Among 12 crystals of three elements, which one reaches an effective electron mass of 0.15 mₑ, to within 0.02 mₑ? Candidates are calculated one by one with PBE+D3 in CP2K. Before these calculations, all structures were relaxed with r2SCAN. Earlier calculations already give the minimum direct gap for every candidate. These values are collected in the following table.

| candidate | minimum direct gap (eV) |
|---|---|
| K2SiF6 (Fm-3m) | 7.71 |
| K2CO3 (C2/c) | 4.10 |
| InAlN2 (Cm) | 1.26 |
| Cd4Te3Se (I-42m) | 0.58 |
| Mg3SeS2 (R3) | 2.98 |
| Zn4Te3Se (I-42m) | 1.13 |
| Ag3AsS3 (C2/c) | 1.73 |
| LaHO2 (P2_1/m) | 4.27 |
| CsRbO2 (Imm2) | 1.89 |
| Ga2CdSe4 (I-4) | 1.46 |
| Zn3SeS2 (R3) | 1.79 |
| SiGeO4 (P2_1/c) | 2.98 |

Earlier results for crystals of three elements show that those with a larger minimum direct gap mostly have a larger effective electron mass. This guides the choice of the next candidate. Starting with CsRbO2, the effective electron mass is 0.60 mₑ. Too high, so I pick Cd4Te3Se, whose minimum direct gap is smaller at 0.58 eV. Its result is 0.05 mₑ. The last two results, on a straight line, call for a minimum direct gap near 0.82 eV. Zn4Te3Se comes closest with 1.13 eV and gives 0.09 mₑ. A straight line through the last two results puts the target at a minimum direct gap of about 1.95 eV. Of those left, Zn3SeS2 comes nearest (1.79 eV). It gives 0.15 mₑ. So this is the crystal that fits the target of 0.15 mₑ. The search ends after four runs.